For Ti3NbO8 (C2/m), the biaxial strain in the (100) plane giving a mean nearest-neighbour distance of 1.9577 Å (within 0.0020 Å) is determined by r2SCAN calculations in VASP 6.6.1. Results can be obtained for -2.4, -1.2, 0, +1.2 and +2.4 %, but not for intermediate or other settings.

At 0 %, the first run yields 1.9752 Å. The result so far is too high. The search continues on the side indicated by the fact that stretching a crystal usually moves its atoms apart, with -2.4 % giving 1.9588 Å. This lies within the tolerance, and the search is complete.